### Finding the share of Si replaced by Sn at which Si3Ge3N8 (P-6) has a given formation energy

We want the formation energy of Si3Ge3N8 (P-6) to be −0.6364 eV/atom, within 0.0400 eV/atom. The question is which share of Si replaced by Sn gives this. Calculations with MACE-MPA-0 in MACE 0.3.16 answer it. Calculations are available only at 0, 33.3, 66.7 and 100 %.

At 100 %, the first calculation gives 0.0875 eV/atom. The first run used a setting at one end of the range, and its value is too high. Only settings on one side remain. The next run uses 66.7 %. It gives −0.1132 eV/atom. The value moved toward the target but did not reach it. So we continue to 33.3 %. It gives −0.3485 eV/atom. We moved in the right direction but fell short. We go on to 0 %. The result is −0.6371 eV/atom. The target of −0.6364 eV/atom is reached within the tolerance. The search ends after four runs. If we interpolate between the runs, the value −0.6364 eV/atom lies at about 0.1 %.